### Finding the pressure that gives Gd2GaAu2P (P-6m2) a chosen lattice parameter a

At which pressure does the lattice parameter a of Gd2GaAu2P (P-6m2) come to 4.3643 Å, within 0.0020 Å? The following runs with PET-OMat-S in UPET settle this. In this workflow the setting can take the values 0, 2, 4, 6 and 8 GPa and nothing in between.

We start at 0 GPa and obtain 4.3902 Å.

The current value is too high. Since pressure usually shortens the lattice parameters, the next setting has to lie on the side that corrects this, which is 2 GPa. It gives 4.3747 Å.

Fitting a straight line to the last two runs places the target at about 3.3 GPa. We take 4 GPa, the nearest available setting, which yields 4.3650 Å.

With that, the target is reached within the tolerance and the workflow stops.